### The biaxial strain in the (001) plane at which BaSn3Pb2O9 (P4/mmm) has the wanted mean nearest-neighbour distance

Goal: find the biaxial strain in the (001) plane at which BaSn3Pb2O9 (P4/mmm) has a mean nearest-neighbour distance of 2.2549 Å (±0.0008 Å). All runs used PBE in VASP. Runs are only available at 0, +1, +2 and +3 %.

I started at 0 % and got 2.2398 Å.
The value is too low, and since stretching a crystal usually moves its atoms apart, the next run uses +2 %. It gives 2.2502 Å.
A linear estimate from the last two runs points to about +2.9 %, so I ran the nearest setting, +3 %: 2.2554 Å.
That is close enough, so the search stops after three runs.